The question addressed is at which biaxial strain in the (001) plane the density of Ni3PdSi2Ge2 (Pm) comes to 7.25 g/cm³, within 0.01 g/cm³. It is answered with PBE calculations in VASP. Calculations can be carried out at -2, -1, 0, +1 and +2 % and at no other settings.

At -2 %, a value of 7.43 g/cm³ is obtained in the first run. Because stretching a crystal usually lowers its density, and the value so far is too high, the search was moved to -1 %. A value of 7.37 g/cm³ was found.

By linear estimate, the target should be reached at about +1.0 %. The next run is therefore made at +1 %, which gives 7.26 g/cm³. The target of 7.25 g/cm³ is thereby met within the tolerance. No further runs are needed.

The table below lists every run described above, in the order performed.

```
strain (%)	density (g/cm³)
-2	7.43
-1	7.37
1	7.26
```